### Finding a crystal with a chosen Debye temperature among crystals of two elements

Calculations with r2SCAN in VASP are used to find, among 10 crystals of two elements, one whose Debye temperature is 481.15 K within 10.00 K. Candidates are taken one at a time. The following table lists the mean nearest-neighbour distance of the candidates, drawn from calculations carried out earlier.

| candidate | structure | mean nearest-neighbour distance (Å) |
|---|---|---|
| Ca2Si | antifluorite | 3.104 |
| ThP | CsCl type | 3.081 |
| FeP2 | Pnnm | 2.236 |
| PtSi2 | Pnnm | 2.391 |
| Si2Ge | P3m1 | 2.380 |
| CoNi3 | Cu3Au type | 2.464 |
| LuS | rock salt | 2.687 |
| MgSe | R3m | 2.571 |
| NbC | WC type | 2.273 |
| Si3Pb | Fmm2 | 2.428 |

Among crystals of two elements, a larger mean nearest-neighbour distance has mostly gone with a lower Debye temperature in earlier results, and the choice of candidates is guided by this.

First, LuS is calculated, giving a Debye temperature of 292.26 K. The value is too low. A crystal with a smaller mean nearest-neighbour distance is taken next, Si2Ge (2.380 Å), and gives 525.20 K. A linear estimate based on the last two results puts the required mean nearest-neighbour distance at about 2.438 Å. The nearest candidate left is Si3Pb, with 2.428 Å, and the calculation gives 304.59 K. This is too low, so the next candidate has a smaller mean nearest-neighbour distance: PtSi2, with 2.391 Å. It gives 394.09 K. The search ends here without a result. By the rule applied and the data gathered, the mean nearest-neighbour distance of the wanted crystal ought to lie between 2.380 Å and 2.391 Å. No remaining candidate has a value in this window. The closest approach was 525.20 K, for Si2Ge.